The elastic constant C33 of crystals of space group I4mm and the search for a given value

Using PET-OMAD-S in UPET, I calculated the elastic constant C33 for one candidate at a time, to find which of 13 crystals of space group I4mm reaches 204 GPa within 20 GPa. As a starting point, here are the formation energies of the candidates from earlier calculations.

```
candidate  formation energy (eV/atom)
SrCuGe3                        -0.387
SrAgGe3                        -0.345
ZrTiVN3                        -1.625
Ti3NbGe2                       -0.628
SrAuGe3                        -0.469
MoSiGe                         -0.402
SrMg2AlIn                      -0.219
Pt6BiSb                        -0.113
NaYZnN2                        -0.638
Zr3Hf3WN7                      -1.659
AlCuAg                         -0.124
WSiGe                          -0.217
Nb2VCN2                        -0.969
```

Earlier results for crystals of space group I4mm show that those with a higher formation energy mostly have a lower elastic constant C33. I used this to guide the choice of candidates.

For Ti3NbGe2, the first candidate, the result was 274 GPa. That is too high, so I took a crystal with a higher formation energy next: MoSiGe, with a formation energy of -0.402 eV/atom. It gave 412 GPa. This went against the rule of thumb: with MoSiGe, the value moved further from the target. Evidently the formation energy is not the only factor, and I continued. To bring the value down, the next crystal needed a higher formation energy. I took Pt6BiSb, with -0.113 eV/atom, and the result was 192 GPa. This is the crystal I was looking for, so the search ends here.